We seek, among 13 films with (001) faces that contain yttrium, one whose surface energy is 0.80 J/m² within 0.03 J/m², calculating the surface energy of one candidate at a time with MACE-MPA-0 in MACE 0.3.16. Earlier calculations give the following values of mean nearest-neighbour distance for the candidates.

| candidate | crystal structure | film | mean nearest-neighbour distance (Å) |
|---|---|---|---|
| Y2HfO5(001) | Cmcm | 10.8 Å | 2.1132 |
| YBi(001) | rock salt | 6.3 Å | 3.2117 |
| YSc4N5(001) | I4/m | 4.6 Å | 2.1274 |
| YAs(001) | rock salt | 17.5 Å | 2.8816 |
| YNbO4(001) | P2/c | 7.9 Å | 1.9669 |
| Y2O3(001) | P-42_1c | 5.9 Å | 2.0867 |
| Y2ZrCdO6(001) | P2_1/c | 11.5 Å | 2.1319 |
| YIn2N3(001) | Immm | 10.0 Å | 2.2889 |
| YC2(001) | I4/mmm | 9.2 Å | 1.6759 |
| YNi(001) | Pnma | 8.1 Å | 2.6412 |
| Y(001) | fcc | 7.5 Å | 3.4726 |
| YSc2N3(001) | Cmcm | 9.3 Å | 2.1920 |
| YInN2(001) | I4_1/amd | 4.7 Å | 2.2771 |

Trend for films with (001) faces that contain yttrium from earlier results: larger mean nearest-neighbour distance, mostly lower surface energy. The candidates are chosen accordingly.

1. First candidate: YSc2N3(001), with a surface energy of 1.14 J/m².
2. Above the target, so the choice moves to a larger mean nearest-neighbour distance. YNi(001) (2.6412 Å) gives 1.20 J/m².
3. Result for YNi(001): further from the target, against expectation from mean nearest-neighbour distance. The search continues nonetheless. Since the last result is too high, the next candidate has a larger mean nearest-neighbour distance: Y(001), at 3.4726 Å, giving 0.78 J/m².

The result matches the target 0.80 J/m², so this is the crystal looked for. The search stops after three runs.